## Picking one of the crystals of three elements by its heat capacity at 300 K

Which of 10 crystals of three elements has a heat capacity at 300 K of 25.46 J/(K·mol of atoms), within 0.20 J/(K·mol of atoms)? The heat capacity at 300 K is calculated with PET-OMAD-S in UPET, one candidate at a time. For every candidate the mean atomic mass is known in advance. It is given in the table below.

| candidate | mean atomic mass (u) |
|---|---|
| Al6As5N (P31m) | 45.9 |
| KSnP (P6_3mc) | 62.9 |
| CsBiSe2 (R-3m) | 125.0 |
| Al2HgS4 (I-4) | 54.7 |
| ScGaCu2 (Heusler) | 60.4 |
| TaNb2N3 (R32) | 68.1 |
| Ni4Si3Ge (R3) | 49.0 |
| ScInAg2 (Heusler) | 93.9 |
| Ge3PbO8 (Immm) | 46.1 |
| Ga3AsP2 (P3m1) | 57.7 |

The choice is guided by a trend seen earlier for crystals of three elements. Those with a higher mean atomic mass mostly show a higher heat capacity at 300 K. The first candidate is Ge3PbO8, with a heat capacity at 300 K of 18.75 J/(K·mol of atoms). That is below the target, so the next candidate has a higher mean atomic mass: CsBiSe2, at 125.0 u. It gives 25.54 J/(K·mol of atoms). Since this lies within the tolerance, the search ends with this crystal.